To find which of 12 crystals that contain germanium has a mean nearest-neighbour distance of 2.60 Å within 0.04 Å, I calculated the candidates one by one with rev-vdW-DF2 in VASP. The following table lists the mean atomic mass of each candidate, which was known before the search.

| candidate | mean atomic mass (u) |
|---|---|
| Fe2Ge2O5 (P-3m1) | 37 |
| GeSiC2 (P-6m2) | 31 |
| Ge2Sn2Se7S (Cm) | 81 |
| GePb (R-3m) | 140 |
| V4Ge3Sn2C3 (P3m1) | 58 |
| GaInGe2S5 (P3m1) | 54 |
| InGe2BiTe5 (P-3m1) | 123 |
| GaGeSbS4 (R3m) | 56 |
| Ge2BiAsSe5 (P3m1) | 92 |
| Si4Ge3SnC2 (R3m) | 47 |
| Si4GeSnC4 (P3m1) | 35 |
| Ge2SbPTe5 (P3m1) | 104 |

To choose among the candidates, I relied on earlier results for crystals that contain germanium: in these, the mean nearest-neighbour distance is mostly larger where the mean atomic mass is higher.

1. For the first candidate, Ge2SbPTe5, the calculation gives 2.93 Å.
2. The value is above the target. Moving to a lower mean atomic mass, I calculated Ge2Sn2Se7S, whose mean atomic mass is 81 u, and found 2.60 Å.

That is within the tolerance of the target, and I stopped the search at this crystal.